Calculations with PBE, done in VASP, are used to find the share of In replaced by Ga at which the formation energy of AlIn5N6 (P31m) comes to -0.15 eV/atom, within a tolerance of 0.02 eV/atom. For reference, the available settings are 0, 40, 60, 80 and 100 %, and no others.

A first run is made at 80 %. The result is -0.51 eV/atom. This is too low. One run does not show which way to go, so a second run is made at 100 %. It gives -0.62 eV/atom. A linear estimate from the last two runs puts the target near 15 %. The closest setting that can be used is 0 %, and it gives -0.14 eV/atom. This falls within the tolerance, so the search is complete.

Below, the runs described in this text are set out in the order they were done.

| share replaced (%) | formation energy (eV/atom) |
|---|---|
| 80 | -0.51 |
| 100 | -0.62 |
| 0 | -0.14 |